Calculations with PBEsol in GPAW were used to establish at which biaxial strain in the (010) plane the mean nearest-neighbour distance of Ge9C (Cm) comes to 2.2855 Å, with a tolerance of 0.0030 Å. No settings other than -1.5, 0, +1.5 and +3 % are accessible in the calculations.

The first run, at -1.5 %, gave 2.2635 Å. Because stretching a crystal usually moves its atoms apart, a result that is too low indicates on which side the next setting lies. 0 % was therefore run, giving 2.2795 Å. The last step went in the right direction but not far enough, so the next run was made further on, at +1.5 %. It gave 2.2940 Å. It was found that 2.2855 Å falls between the results for 0 % and +1.5 %, which are neighbouring settings, while neither result is within the tolerance. The search was therefore ended without a match. 0 % is the closest, at 2.2795 Å. A linear estimate places the target at about +0.6 %.